Using PBE in GPAW, we calculate the ionisation energy of 12 films with (10-10) faces that contain sulfur one at a time until one comes to 6.4 eV, within 0.1 eV. Note for reference: the atomic positions and cells were relaxed with PBEsol before these calculations were run.

The band gap of each candidate is known from earlier calculations and is listed below.

```
candidate,crystal structure,film,band gap (eV)
Zn2TeS(10-10),–,"7 Å, S at the surface",1.921
ZnS(10-10),wurtzite,6.6 Å,2.429
GaInS3(10-10),R32,5.5 Å,1.988
Al5InSeC3S2(10-10),–,"10 Å, In at the surface",0.905
K2HfSb2S6(10-10),P-3,5.9 Å,0.925
Cd4Se3S(10-10),–,"15 Å, S at the surface",1.135
Al5GaSeC3S2(10-10),–,"10 Å, Ga at the surface",1.484
PbSnS2(10-10),R-3m,4.8 Å,0.901
Cd3Se2S(10-10),–,"11 Å, S at the surface",1.340
Zn3Te2S(10-10),–,"11 Å, S at the surface",1.442
ScAl5SeC3S2(10-10),–,"10 Å, Sc at the surface",1.496
Al6SeC3S2(10-10),–,"10 Å, Al at the surface",1.569
```

In earlier results for films with (10-10) faces that contain sulfur, candidates with a larger band gap have mostly had a higher ionisation energy, which points the search in a useful direction.

For the first candidate, Zn2TeS(10-10), the calculation gives 5.9 eV. To bring the value up, we pick GaInS3(10-10), whose band gap of 1.988 eV is larger. This yields 6.4 eV. So this crystal is the answer, matching 6.4 eV closely enough.